Search over 11 crystals that contain copper for a bulk modulus of 120.8 GPa, within 4.0 GPa. One MACE-MPA-0 calculation per candidate, run in MACE.

The table lists the volume per atom of each candidate, taken from earlier calculations.

| candidate | structure | volume per atom (Å³) |
|---|---|---|
| SrMgCuAs2 | P3m1 | 23.45 |
| ScAlCu2O4 | P2/m | 11.70 |
| YCoCu | Imma | 15.87 |
| Sc2CuAgS4 | I-4 | 22.96 |
| Al7Cu4Ru | Pmmm | 16.16 |
| InCuSnO4 | Imma | 13.30 |
| Cs2NaCuO2 | C2/m | 30.89 |
| Sc4CuAg3O8 | R-3m | 14.01 |
| AlCd2Cu | Pm | 18.61 |
| TiCu2 | P6/mmm | 13.58 |
| NaLi2CuO2 | I4mm | 12.11 |

The choice of candidates follows a trend seen earlier for crystals that contain copper. Those with a larger volume per atom mostly have a lower bulk modulus.

TiCu2 is calculated first and gives 147.2 GPa.

To bring the value down, Al7Cu4Ru is chosen for its larger volume per atom (16.16 Å³). Result: 105.9 GPa.

A linear estimate puts the target at a volume per atom of about 15.23 Å³. YCoCu comes nearest with 15.87 Å³ and yields 101.0 GPa.

The result for YCoCu moved away from the target, against the rule of thumb. Volume per atom is not all that counts. The search continues. To bring the value up, Sc4CuAg3O8 is chosen for its smaller volume per atom (14.01 Å³). Result: 118.9 GPa.

This crystal is the one that was looked for, and the search ends.